The question was which of 10 crystals that contain germanium has a maximum zone-centre phonon frequency without LO shift of 417.66 cm⁻¹, within 8.00 cm⁻¹. The maximum zone-centre phonon frequency without LO shift had to be calculated with HSE06 in the unnamed code for one candidate at a time. The following table gives the mean nearest-neighbour distance of the candidates, taken from earlier calculations.

```
candidate,structure,mean nearest-neighbour distance (Å)
LaGe2,I4_1/amd,2.7828
MnCoIrGe,F-43m,2.5819
GePbP2,I-42d,2.4793
NiGe,Pnma,2.3248
BaGe2,CdI2 type,2.8452
ZnGeSb2,I-42d,2.6484
Zr4PdPt3Ge4,P-43m,2.6556
SrCuGe3,I4mm,2.6568
SiGe,zinc blende,2.4038
SiGe,P3m1,2.4015
```

Earlier results for crystals that contain germanium show that those with a larger mean nearest-neighbour distance mostly have a lower maximum zone-centre phonon frequency without LO shift. I used this to guide the choice of candidates.

The search began with GePbP2, which gave 388.49 cm⁻¹. Since this falls short of the target, I turned to a crystal with a smaller mean nearest-neighbour distance, namely SiGe (zinc blende) (2.4038 Å), and obtained 422.15 cm⁻¹. The search can stop here, as this crystal matches the target value, 417.66 cm⁻¹.